**Finding the biaxial strain in the (001) plane that gives TiTaCo2Rh2Ru2 (Pmmm) a chosen strain normal to the plane**

This section searches for the biaxial strain in the (001) plane that brings the strain normal to the plane of TiTaCo2Rh2Ru2 (Pmmm) to 2.75 %, to within 0.20 %, using PET-OMAD-S calculations in UPET. For this question the available settings are -2.4, -1.2, +1.2 and +2.4 %. No other values can be computed.

At -1.2 %, the first run yields 1.25 %. Here the value is too low, and a crystal that is stretched in a plane usually gets thinner across it. This points to -2.4 % as the next setting, which yields 2.71 %. This meets the target of 2.75 % within the tolerance, and no further runs are needed.